### Na2Au2TeSe (P4mm): pressure required for a given volume per atom

Calculations with LDA in SIESTA 5.4.2 are used to find the pressure at which the volume per atom of Na2Au2TeSe (P4mm) equals 21.328 Å³ to within 0.030 Å³. The available settings are limited to 0, 0.5, 1 and 1.5 GPa, and no runs are possible in between.

The initial calculation is made at 0.5 GPa and returns 21.739 Å³. Status: the value is too high. It is known that pressure lowers the volume per atom. Setting 1 GPa lies on the side this indicates, and its result is 21.529 Å³. Fitting a straight line to the last two results puts the target near 1.48 GPa. A run at 1.5 GPa, the nearest available setting, yields 21.329 Å³. The search ends here, since the result is close enough to the target. Total: three runs.